Reaching a target density for ScInN2 (P2/m) by varying the share of Sc replaced by Al

Using VASP with r2SCAN, we search for the share of Sc replaced by Al at which the density of ScInN2 (P2/m) comes to 6.45 g/cm³ within 0.01 g/cm³. We can run calculations at 0, 33.3, 66.7 and 100 %, and at no other settings.

A first calculation at 66.7 % yields 6.57 g/cm³.

The result lies above the target. To learn which way to go, we add a run at 0 %, which gives 6.45 g/cm³.

The result falls within the tolerance, which completes the search in two runs.